At which share of Se replaced by S does the formation energy of HfPtSe4 (single layer) reach -1.0890 eV/atom, within 0.0050 eV/atom? Calculations with PET-MAD-S 1.6+D3(BJ) in UPET answer this. Runs are possible only at 0, 12.5, 62.5, 87.5 and 100 %.

The first run, at 62.5 %, gives -1.0334 eV/atom. This is too high, and one run does not show which way to go, so a second run is made at 12.5 %. It gives -0.9003 eV/atom. The last two runs give a linear estimate of about 83 %, so the next run is at 87.5 %, the nearest available setting. It gives -1.0900 eV/atom. The tolerance is met, which completes the search after three runs.